# Crystals that contain fluorine: selection by band gap

For 11 crystals that contain fluorine, the question is which one reaches a band gap of 10.778 eV within 0.200 eV. One candidate after another is calculated with PBE0@PBE, using GPAW. For the relaxation of the structures, which was done first, r2SCAN was used.

The mean atomic mass is already known for every candidate and is listed below.

| candidate | mean atomic mass (u) |
|---|---|
| K2SiF6 (Fm-3m) | 24.47 |
| RbIn2MoF6 (Fm-3m) | 52.50 |
| SrHF (half-Heusler) | 35.88 |
| HgF2 (fluorite) | 79.53 |
| KIn2MoF6 (Fm-3m) | 47.87 |
| NaSbF6 (R-3) | 32.34 |
| AgAuF4 (I4/mcm) | 63.47 |
| In2SiF6 (Fm-3m) | 41.30 |
| LiZnF3 (Pnma) | 25.86 |
| Rb2KInF6 (Fm-3m) | 43.88 |
| KCdF3 (cubic perovskite) | 41.70 |

Among crystals that contain fluorine, a higher mean atomic mass has mostly gone with a smaller band gap in earlier results. The choice of candidate follows this.

As a starting point, HgF2 is calculated, giving a band gap of 3.751 eV. Since the result falls short of the target, the next candidate is NaSbF6, with a lower mean atomic mass of 32.34 u. Its result is 8.541 eV. Because the last result is too low, K2SiF6 is chosen next for its lower mean atomic mass, 24.47 u. It yields 10.689 eV. With this value inside the tolerance, the search is complete after three runs.